Calculations with PET-OMat-S in UPET are used to find which of 12 selenium-doped crystals has a substitution energy of -0.411 eV. Candidates are taken one by one, and a deviation of up to 0.030 eV is accepted.

The table below gives the distance to the site's neighbours of every candidate, taken from earlier calculations.

| candidate | crystal structure | defect | mean distance to neighbours (Å) |
|---|---|---|---|
| Ni3Sn2S2 | R-3m | Se-doped, cell of 28 atoms | 2.3188 |
| Zn2Cd2HgS5 | R3m | Se-doped, cell of 30 atoms | 2.5699 |
| BC2N | Pmm2 | Se-doped, cell of 32 atoms | 1.9053 |
| Zr2Ge2PCl | P4mm | Se-doped, cell of 24 atoms | 2.8394 |
| MgCd2Hg2Te5 | I-4m2 | Se-doped, cell of 30 atoms | 2.7500 |
| Al5InSb6 | Pm | Se-doped, cell of 24 atoms | 2.6854 |
| CdTe | zinc blende | Se-doped, cell of 32 atoms | 2.7231 |
| Pb2TeS | R-3m | Se-doped, cell of 28 atoms | 3.1110 |
| In3Sb2As | Imm2 | Se-doped, cell of 30 atoms | 2.8312 |
| Na3BP2 | P2_1/c | Se-doped, cell of 24 atoms | 1.8906 |
| GaIn3BiAs3 | Amm2 | Se-doped, cell of 32 atoms | 2.8161 |
| Al3Ga3SbAs5 | P3m1 | Se-doped, cell of 36 atoms | 2.6129 |

Among selenium-doped crystals, a larger distance to the site's neighbours mostly goes with a lower substitution energy, according to earlier results. The search uses this as a guide.

The search starts with Se-doped Al3Ga3SbAs5, which gives -0.075 eV. That is too high, so the next candidate has a larger distance to the site's neighbours: Se-doped Al5InSb6, with 2.6854 Å. It gives -0.312 eV. Too high. The search moves to a larger distance to the site's neighbours and takes Se-doped CdTe (2.7231 Å). Its result is -0.260 eV. The result for Se-doped CdTe moved away from the target, against the rule of thumb. So the distance to the site's neighbours is not all that counts. The search goes on. Since the value is too high, Se-doped GaIn3BiAs3 is chosen next for its larger distance to the site's neighbours, 2.8161 Å. It gives -0.420 eV. This crystal meets the target, which ends the search after four runs.